In this example we wanted to know at which biaxial strain in the (001) plane the band gap of K4Ag2BiAs (Amm2) reached 0.957 eV, within 0.005 eV. We answered this with LDA calculations in GPAW. The structures used here came from an earlier relaxation with PBEsol. We restricted ourselves to -1.5, 0, +1.5 and +3 %, because no calculations could be carried out at any other setting.

At 0 %, the first calculation gave 0.929 eV. Too low. One run did not tell us the direction, so we made a second one at +3 % and got 0.846 eV.

The last two runs defined a straight line, which met the target at about -1.0 %. We chose -1.5 % as the nearest setting, and it gave 0.956 eV. This met the target of 0.957 eV within the tolerance, so we stopped.